## Finding the pressure that gives RbI (rock salt) the wanted density

We want the pressure at which RbI (rock salt) has a density of 3.94 g/cm³, within 0.05 g/cm³. The calculations for this are done with PBEsol in CP2K 2026.2. For this question, the runs are limited to 0, 1.5, 3 and 4.5 GPa. Other settings cannot be computed here.

The calculation at 0 GPa comes first and gives 3.57 g/cm³. The value so far is too low. Since pressure raises the density, the next run uses 3 GPa, and it gives 4.26 g/cm³. The linear estimate from the last two runs is about 1.6 GPa. The closest setting we can use is 1.5 GPa, which gives 3.97 g/cm³. This result is within the tolerance, and we are done after three runs.

Here are all the runs from this walkthrough, shown in the order we ran them.

\begin{tabular}{lr}
\hline
pressure (GPa) & density (g/cm³) \\
\hline
0 & 3.57 \\
3 & 4.26 \\
1.5 & 3.97 \\
\hline
\end{tabular}